Al2Ga3InN6 (R3): vary biaxial strain in the (11-20) plane until the minimum direct gap is 2.49 eV (tolerance 0.01 eV). Calculated with r2SCAN using VASP 6.6.1. Runs are available only at -3, -2, -1 and 0 %.

At -3 %: 2.60 eV. Result of the first run is above the target. That run already sat at the limit of the range, so the search can only move one way. -1 % gives 2.51 eV. Right direction, not far enough. Next at 0 %: 2.45 eV. The two neighbouring settings -1 % and 0 % bracket the target of 2.49 eV, yet both results are outside the tolerance, so the search stops here. Nearest result: 2.51 eV, for -1 %. Linear estimate of where the target would be reached: -0.7 %.